## Which value of the pressure brings Ta2NbCo9 (P4/mmm) to the wanted volume per atom

I wanted to find the pressure at which Ta2NbCo9 (P4/mmm) has a volume per atom of 11.548 Å³ (tolerance 0.030 Å³), so I ran VASP 6.6.1 with PBE at several settings. I can't choose the setting freely. The runs can be done at 0, 5, 10 and 15 GPa and at no other values.

At 0 GPa, the first result was 11.979 Å³. The value so far was too high. Since pressure lowers the volume per atom, I knew which side to go to, and the next run at 5 GPa gave 11.745 Å³. Following a straight line through the last two results, I expected the target near 9.2 GPa. So I tried 10 GPa, the nearest setting, and got 11.534 Å³. That falls within the tolerance, so I did not need further runs. It took three runs in all.